Using r2SCAN in VASP, runs on Mg3Zn5O8 (Pm) are made at several values of share of Mg replaced by Cd until the lattice parameter c comes to 11.1984 Å, within 0.0600 Å. Only the settings 0, 33.3, 66.7 and 100 % were available for the calculations.

A first calculation was made at 66.7 %. It gave 11.0226 Å.
As the value is too low and the direction is not yet known, a second point was calculated at 33.3 %. The result was 10.8794 Å.
The last step went in the wrong direction. The next run was made on the other side, at 100 %, and gave 11.3149 Å.
No available setting gives a result within the tolerance. The two settings on either side of the target of 11.1984 Å are 66.7 % and 100 %, and the closer of them is 100 %, which gave 11.3149 Å. Linear interpolation between their results indicates a setting of about 87 %.